Here the question is which of 12 crystals that contain tin reaches a band gap on the k-point mesh of 2.0 eV, give or take 0.1 eV. The band gap on the k-point mesh is computed for one candidate at a time, with PBE+U in VASP 6.6.1. A gap below 0.1 eV counts as zero.

Each candidate is listed with its mean atomic mass, which is known beforehand.

```
candidate           mean atomic mass (u)
CaCo3Sn4O12 (Im-3)                  44.2
V3Sn2O9 (Cc)                        38.2
Mn4SiSnO8 (I-4m2)                   35.3
VFeSnO6 (P4_2nm)                    35.7
LiVSnO4 (Imma)                      34.4
Eu2SnP2 (Ibam)                      96.9
Gd2SnS5 (Pbam)                      74.2
GdCu2Sn2 (P4/nmm)                  104.4
RbFeSn3O8 (Cm)                      48.1
HfCr4Sn5O15 (Cm)                    48.8
Cs2Fe3SnF12 (R-3m)                  43.3
Mn2SnPb2O8 (C2)                     59.3
```

For crystals that contain tin, earlier results suggest that the band gap on the k-point mesh is mostly smaller where the mean atomic mass is higher. We use this as a guide. Starting with VFeSnO6, we obtain 0.9 eV. The result is too low. Going to a lower mean atomic mass leads us to LiVSnO4 (mean atomic mass 34.4 u), with a result of 2.0 eV. This matches the target of 2.0 eV within the tolerance, so this crystal is the one we were looking for, found after two runs.